We look for a crystal with a Debye temperature of 175.43 K, give or take 20.00 K, among 12 crystals of three elements. The calculations use MACE-MPA-0 in MACE and are done for one candidate at a time. We start from known values. The volume per atom of each candidate has been calculated before, and the table shows the results.

| candidate | structure | volume per atom (Å³) |
|---|---|---|
| PbSb2O6 | R-3m | 13.55 |
| FeCuSe2 | P3m1 | 21.42 |
| ZrWSi4 | P2 | 14.85 |
| NiPd5Ge3 | Amm2 | 14.96 |
| NbMoN2 | Pmm2 | 10.47 |
| Ta2ReW3 | Cmm2 | 16.58 |
| PbAs2O6 | P-31m | 13.33 |
| HfNbN | P3m1 | 14.46 |
| GdGa3O6 | Cm | 12.58 |
| Cr8CN3 | C222 | 9.58 |
| MgCdTe2 | I-42d | 35.68 |
| NbWGe4 | C2/m | 16.00 |

We can be guided by a trend seen before in crystals of three elements: those with a larger volume per atom mostly have a lower Debye temperature. Starting with NiPd5Ge3, we find a Debye temperature of 271.00 K. This is too high, so we turn to a crystal with a larger volume per atom: FeCuSe2, with 21.42 Å³. It gives 175.48 K. FeCuSe2 meets the target with 175.48 K, after two runs.